### Finding a crystal with a chosen density among crystals of space group C2

The aim is to find which of 14 crystals of space group C2 has a density of 4.59 g/cm³, to within 0.20 g/cm³. The density is calculated with r2SCAN in VASP, one candidate at a time.

Each candidate is listed below together with its mean atomic mass, which is already known.

\begin{tabular}{lr}
\hline
candidate & mean atomic mass (u) \\
\hline
ZrWSi2Ge2 & 79 \\
Al3Ga6InSb2P12 & 51 \\
In2Cu2Te3S & 96 \\
Al3GaCd2Se8 & 72 \\
Ga2Cu2TeS3 & 61 \\
Zn2Sn2As3P & 78 \\
Al3GaRu2 & 59 \\
ZrSnO4 & 46 \\
Cd2Sn2Bi3Sb & 151 \\
Nb6As5P & 80 \\
TiTa2Si3Ge3 & 79 \\
Si8Ge7C & 47 \\
ZnCu3SiSn3P8 & 56 \\
ZrTi2TaSi6Ge2 & 57 \\
\hline
\end{tabular}

Earlier results for crystals of space group C2 show that those with a higher mean atomic mass mostly have a higher density. This trend, which holds for crystals of space group C2, guides the choice of candidates.

First, Al3GaRu2 is calculated, giving a density of 7.10 g/cm³. This is too high, so the next candidate has a lower mean atomic mass: ZrSnO4, with 46 u. It gives 3.07 g/cm³. The last two results, taken on a straight line, point to a mean atomic mass of about 51 u. Of those still untried, Al3Ga6InSb2P12 (51 u) lies closest, and it gives 3.90 g/cm³. Since the result falls short of the target, ZrTi2TaSi6Ge2 is chosen next for its higher mean atomic mass of 57 u. Its value is 6.21 g/cm³. The value is too high. A crystal with a lower mean atomic mass is taken next, ZnCu3SiSn3P8 (56 u), and gives 4.50 g/cm³. This is the crystal sought, as its value is close enough to 4.59 g/cm³.